# Si2GeN4 (Pm): biaxial strain in the (100) plane required for a specified band gap

For Si2GeN4 (Pm), the biaxial strain in the (100) plane is varied until the band gap reaches 3.559 eV within 0.020 eV. All runs use PBEsol in CP2K. Before these calculations, all structures had been relaxed with PBE. Only the settings -1.5, -0.75, 0, +0.75 and +1.5 % are supported for runs.

The first run, at 0 %, gives 3.465 eV. The result lies below the target. To find the direction, a second run at +0.75 % is needed, and it gives 3.340 eV. A straight line through the last two runs reaches the target at about -0.56 %. The nearest available setting is -0.75 %, which gives 3.571 eV. That lies within the tolerance, which ends the search.